The aim is to identify the biaxial strain in the (001) plane for which CdTe (zinc blende) exhibits a mean nearest-neighbour distance of 2.7865 Å within 0.0009 Å. The calculations employ LDA as implemented in CP2K. Runs could be performed exclusively at -1.5, -0.75, 0, +0.75 and +1.5 %, and no intermediate settings were considered.

A first calculation is made at 0 %, giving 2.7933 Å.

The value obtained so far is too high. Since stretching a crystal usually moves its atoms apart, the next run used -1.5 %, which gave 2.7845 Å.

With the target enclosed by the results at -1.5 % and 0 %, we proceed to -0.75 %, which lies between them, and obtain 2.7888 Å.

The search concludes without a suitable setting. Between the neighbouring settings -1.5 % and -0.75 % the result passes through the target of 2.7865 Å, yet neither value is within the tolerance. Of the two, -1.5 % comes closest, with 2.7845 Å, and a linear estimate places the target at roughly -1.15 %.